## Selecting among sheets that contain arsenic by ionisation energy

The aim is a crystal among 13 sheets that contain arsenic whose ionisation energy is 5.612 eV, within 0.060 eV. The ionisation energy is obtained with PBEsol in VASP for one candidate after another.

Earlier calculations provide the band gap of all candidates. They are listed here.

```json
[
  {"candidate": "As4SeS5", "band gap (eV)": 1.827},
  {"candidate": "SbAsI6", "band gap (eV)": 2.049},
  {"candidate": "In2SbAsTe3Se3", "band gap (eV)": 0.422},
  {"candidate": "Sb2As2Te5S", "band gap (eV)": 0.365},
  {"candidate": "AsI3", "band gap (eV)": 2.230},
  {"candidate": "BiAsTe2Se", "band gap (eV)": 0.460},
  {"candidate": "SiAs", "band gap (eV)": 1.459},
  {"candidate": "As2BrClO2", "band gap (eV)": 2.804},
  {"candidate": "BiAsN2F2", "band gap (eV)": 2.395},
  {"candidate": "B2AsN", "band gap (eV)": 1.141},
  {"candidate": "Si3AsP2", "band gap (eV)": 1.482},
  {"candidate": "BAs", "band gap (eV)": 0.742},
  {"candidate": "Ga3As2N", "band gap (eV)": 0.255}
]
```

The choice among sheets that contain arsenic is guided by earlier results. Within sheets that contain arsenic, a larger band gap mostly comes with a higher ionisation energy.

A first calculation for BiAsN2F2 yields 6.039 eV.

With the value too high, the next candidate is As4SeS5, with a smaller band gap (1.827 eV). It yields 5.624 eV.

As4SeS5 yields 5.624 eV and ends the search after two runs.